## Finding the biaxial strain in the (0001) plane that gives ScGaCu2O4 (P-3m1) a chosen maximum zone-centre phonon frequency without LO shift

Calculations with PBE in the unnamed plane-wave code seek the biaxial strain in the (0001) plane at which the maximum zone-centre phonon frequency without LO shift of ScGaCu2O4 (P-3m1) equals 705 cm⁻¹, within 1 cm⁻¹. Runs can be made at -3, -1.5, 0, +1.5 and +3 % only.

The search starts at 0 %. This gives 713 cm⁻¹. This exceeds the target. A second run is needed to find the direction. At +3 %, the value is 704 cm⁻¹. This is close enough to the target. The search took two runs in all. An interpolation between the runs places exactly 705 cm⁻¹ at about +2.67 %.